Which share of Ru replaced by Ir gives Ru (hcp) a volume per atom of 14.112 Å³, within 0.040 Å³? We answer this with PBEsol calculations in the unnamed plane-wave code. Runs are available at 0, 25, 50, 75 and 100 % and at no other setting, so the answer must be one of these.

A first calculation at 50 % gives 13.684 Å³.
We fall short of the target, but one point does not tell us which way to move. A second run at 75 % gives 13.897 Å³.
The direction is right and the step too short, so we continue to 100 % and obtain 14.113 Å³.
This is within the tolerance, so the search stops here.